## Matching a required effective hole mass across crystals of three elements

Among 12 crystals of three elements, the crystal with an effective hole mass of 1.27 mₑ, within 0.05 mₑ, was searched for by calculating candidates individually with PBE in FLEUR. The crystal structures used in these calculations had previously been relaxed with PBEsol.

Values of band gap for each candidate, taken from earlier calculations, are listed below.

| candidate | structure | band gap (eV) |
|---|---|---|
| Mg3Cd2O5 | Immm | 1.5 |
| Cs2NaI3 | P-3m1 | 3.7 |
| CsInO2 | P6_3/mmc | 2.2 |
| YAlN2 | R3m | 1.9 |
| Zn3SeS2 | P3m1 | 1.6 |
| LiBiO2 | I4_1/amd | 0.5 |
| HfTiO4 | R-3m | 1.5 |
| KNa2Cl3 | Immm | 5.0 |
| Si3PbC4 | P3m1 | 0.5 |
| BeCdF4 | Cmmm | 3.9 |
| ZnSiN2 | P3m1 | 0.8 |
| Y4InN5 | R-3m | 0.7 |

The selection relied on a trend seen in earlier results for crystals of three elements, in which a larger band gap usually accompanies a larger effective hole mass. For the first candidate, HfTiO4, the calculation gave 0.64 mₑ. To raise the value, a candidate with a larger band gap was selected. Cs2NaI3, with 3.7 eV, gave 1.19 mₑ. Linear estimation from the two most recent results points to a band gap of about 4.0 eV. Among the remaining crystals, BeCdF4, with 3.9 eV, is closest and gave 1.45 mₑ. On the basis of the results obtained so far and the rule that guided the search, the sought crystal should have a band gap between 3.7 eV and 3.9 eV. None of the untried candidates falls within this range. The closest value found was that of Cs2NaI3, at 1.19 mₑ.